## Finding the biaxial strain in the (100) plane that gives Ga2CdTe4 (I-4) a chosen in-plane stress

The question is at which biaxial strain in the (100) plane the in-plane stress of Ga2CdTe4 (I-4) reaches -1.04 GPa, within 0.10 GPa. Calculations with PBEsol in VASP answer it. Values can be obtained at -2, -1, +1 and +2 %, but not in between.

A first run is made at +2 %. The result is 0.88 GPa. The next run uses +1 % and gives 0.47 GPa. This choice follows from the last result, which was too high, and from the fact that more stretching needs more tensile stress.

A straight line through the last two runs reaches the target at about -2.7 %. The nearest setting available is -2 %. It gives -1.11 GPa. This result, -1.11 GPa at -2 %, meets the target of -1.04 GPa. The search needed three runs.